# Matching a target minimum direct gap within crystals that contain sulfur

Among 12 crystals that contain sulfur, I look for one whose minimum direct gap is 2.08 eV within 0.10 eV. Each candidate gets its own LDA calculation in GPAW 26.7.0. I took the structures from an earlier relaxation with PBEsol. The mean atomic mass of all candidates is known beforehand. It is given in the following table.

| candidate | mean atomic mass (u) |
|---|---|
| Mg6Cd2Se3S5 (P3m1) | 47.99 |
| Cd2HgS3 (I-4m2) | 86.93 |
| Sn2SeS3 (Ima2) | 68.76 |
| Zn2GaCuS4 (I-42m) | 49.03 |
| K2S (antifluorite) | 36.75 |
| CaCdS2O8 (Amm2) | 28.72 |
| HfSO (P2_13) | 75.52 |
| CdSO4 (Cmcm) | 34.74 |
| Zn3Cd3SeS5 (P3m1) | 64.39 |
| ZrS2 (P4_2/nmc) | 51.78 |
| Zn3Te2S (I-4m2) | 80.57 |
| Ag5PS4Cl2 (Amm2) | 64.12 |

In earlier results for crystals that contain sulfur, the minimum direct gap mostly went down when the mean atomic mass went up. This guides the search. The first candidate is Zn3Cd3SeS5, with a minimum direct gap of 1.05 eV. Too low, so I move to a lower mean atomic mass and pick Zn2GaCuS4 (49.03 u). The result is 1.23 eV. That is too low, so I take a crystal with a lower mean atomic mass next: K2S, whose mean atomic mass is 36.75 u. It gives 2.14 eV. That matches the target of 2.08 eV within the tolerance, and I stop after three runs.